## A crystal with a set maximum zone-centre phonon frequency without LO shift, sought among crystals that contain magnesium

The 8 candidates are crystals that contain magnesium, and the aim is a maximum zone-centre phonon frequency without LO shift of 157 cm⁻¹ within 6 cm⁻¹. Calculations use PET-OMAD-S in UPET, one candidate per run.

The candidates, with their known mean atomic mass:

| candidate | mean atomic mass (u) |
|---|---|
| MgSn2Br6 (P-31m) | 82.3 |
| MgAgHgSn (F-43m) | 112.9 |
| Mg3Pb3SeS5 (P3m1) | 77.8 |
| CaMg2Sb2 (P-3m1) | 66.4 |
| Mg2SnPbS4 (Cmmm) | 62.8 |
| MgHgS2 (P-4m2) | 72.3 |
| LiMg2Pt (P6_3/mmc) | 62.7 |
| Mg3As2 (P-3m1) | 44.6 |

The choice was guided by earlier results for crystals that contain magnesium: where the mean atomic mass is higher, the maximum zone-centre phonon frequency without LO shift is mostly lower.

1. Mg3As2 is calculated first. Its maximum zone-centre phonon frequency without LO shift comes out as 283 cm⁻¹.
2. The result is too high, so a crystal with a higher mean atomic mass is taken next: MgHgS2, with 72.3 u. It gives 346 cm⁻¹.
3. Contrary to the rule of thumb, the value for MgHgS2 lies further from the target. Evidently more than the mean atomic mass matters. The search proceeds. Since the last value exceeds the target, a candidate with a higher mean atomic mass is chosen. MgAgHgSn (112.9 u) gives 153 cm⁻¹.

This crystal meets the target. The search was completed in three runs.